Target minimum direct gap within a set of films with (100) faces

This section searches 12 films with (100) faces for one with a minimum direct gap of 1.1 eV within 0.1 eV. Each candidate's minimum direct gap is calculated in turn with PBEsol, using GPAW 26.7.0. The candidates and their mean nearest-neighbour distance, as obtained in earlier calculations, are tabulated below.

<table>
<tr><th>candidate</th><th>crystal structure</th><th>film</th><th>mean nearest-neighbour distance (Å)</th></tr>
<tr><td>GeO2(100)</td><td>P4_2/mnm</td><td>11.1 Å</td><td>1.8681</td></tr>
<tr><td>LiSbTe2(100)</td><td>P-42_1m</td><td>14.6 Å</td><td>2.8813</td></tr>
<tr><td>ZnCdHgTe3(100)</td><td>Imm2</td><td>9.0 Å</td><td>2.6830</td></tr>
<tr><td>Al2In3As5(100)</td><td>Imm2</td><td>8.4 Å</td><td>2.5140</td></tr>
<tr><td>Al5As3P2(100)</td><td>Imm2</td><td>4.0 Å</td><td>2.3385</td></tr>
<tr><td>TeSe(100)</td><td>C2</td><td>22.3 Å</td><td>2.6135</td></tr>
<tr><td>PbBr2(100)</td><td>rutile</td><td>10.6 Å</td><td>2.9167</td></tr>
<tr><td>SrTiO3(100)</td><td>I4/mcm</td><td>5.5 Å</td><td>1.9596</td></tr>
<tr><td>SiGeN2O(100)</td><td>P2_1</td><td>9.6 Å</td><td>1.6924</td></tr>
<tr><td>MgGeO3(100)</td><td>Pnma</td><td>5.1 Å</td><td>1.8666</td></tr>
<tr><td>Sr2Ca2SiGe(100)</td><td>Pmn2_1</td><td>9.8 Å</td><td>2.9902</td></tr>
<tr><td>Ga3Sb2As(100)</td><td>Imm2</td><td>8.4 Å</td><td>2.5177</td></tr>
</table>

The choice is guided by earlier results for films with (100) faces, in which a larger mean nearest-neighbour distance usually accompanies a smaller minimum direct gap.

First to be calculated is Al5As3P2(100), with a minimum direct gap of 2.0 eV.

The result lies above the target. The next choice, ZnCdHgTe3(100), has a larger mean nearest-neighbour distance of 2.6830 Å and gives 1.1 eV.

This is the crystal that was sought, and the search ends here.